Tuning the mean nearest-neighbour distance of InAs (wurtzite) by varying the shear strain between [0001] and [1-100]

Runs with r2SCAN in GPAW were used to locate the shear strain between [0001] and [1-100] at which the mean nearest-neighbour distance of InAs (wurtzite) equals 2.635 Å to within 0.001 Å. The set of possible settings is fixed: 0, +2.25, +4.5 and +6.75 %.

A first calculation at +4.5 % returns 2.631 Å.

The result lies below the target, so a second point is needed to find the direction. At +6.75 % the value is 2.628 Å.

The straight line through the two most recent points crosses the target at about +1.5 %. Running at +2.25 %, the nearest option, gives 2.635 Å.

This is within tolerance: 2.635 Å at +2.25 %, against a target of 2.635 Å, reached in three runs.